The task: among 11 crystals of two elements, find one whose minimum optical phonon frequency is 145 cm⁻¹, within 3 cm⁻¹. We run HSEsol in the unnamed code for one crystal at a time.

For each candidate we already know the mean atomic mass. The table lists it.

\begin{tabular}{lr}
\hline
candidate & mean atomic mass (u) \\
\hline
SiC (P3m1) & 20.05 \\
TiSi2 (Cmcm) & 34.68 \\
V2Ga (I4/mmm) & 57.20 \\
PtRu3 (Cu3Au type) & 124.57 \\
Pd3Se2 (R32) & 95.44 \\
Fe3Pt (Cu3Au type) & 90.65 \\
VSi2 (Cmcm) & 35.70 \\
Al3Pt (Cu3Au type) & 69.01 \\
NbS (NiAs type) & 62.48 \\
MoSi2 (Cmcm) & 50.71 \\
BaSi2 (CdI2 type) & 64.50 \\
\hline
\end{tabular}

Among crystals of two elements, a higher mean atomic mass mostly goes with a lower minimum optical phonon frequency, according to earlier results. That helps us pick the next candidate. First candidate: Al3Pt. Its minimum optical phonon frequency is 107 cm⁻¹. We are below the target. So we look for a lower mean atomic mass. TiSi2, at 34.68 u, gives 206 cm⁻¹. Using a straight line through the last two results, we aim for a mean atomic mass near 55.83 u. The best match left is V2Ga, at 57.20 u. It gives 217 cm⁻¹. This is further from the target than before, even though V2Ga was chosen by the rule of thumb. Clearly the mean atomic mass is not the only thing that matters. We keep going. We are above the target. So we look for a higher mean atomic mass. BaSi2, at 64.50 u, gives 146 cm⁻¹. That is close enough to 145 cm⁻¹. This crystal is the one we wanted.